S (R-3): pressure required for a target lattice parameter c

Question: at which pressure does the lattice parameter c of S (R-3) reach 4.0853 Å, within 0.0200 Å? Answered by calculations with HSE06+D3 in VASP 6.6.1. Runs can be set up at 0, 0.5, 1 and 2 GPa. Intermediate settings are not possible.

First run at 0.5 GPa: 4.3673 Å.

With the value too high, 2 GPa is taken next, since pressure usually shortens the lattice parameters. Obtained: 4.0866 Å. The target was 4.0853 Å, and this result is within tolerance. Done.